For AlGa2P3 (I-4m2), I searched for the share of P replaced by As that brings the band gap to 1.88 eV ± 0.03 eV. All runs used r2SCAN in the unnamed code. Calculations can be carried out at 0, 33.3, 50, 83.3 and 100 % and at no other setting.

Starting point: 33.3 %, result 1.78 eV. With the value too low and only one run done, I chose 50 % as a probe. It gave 1.73 eV. That moved away from the target. I turned to the other side and tried 0 %, which gave 1.90 eV. The result lies within the tolerance of the target, so no further runs are needed.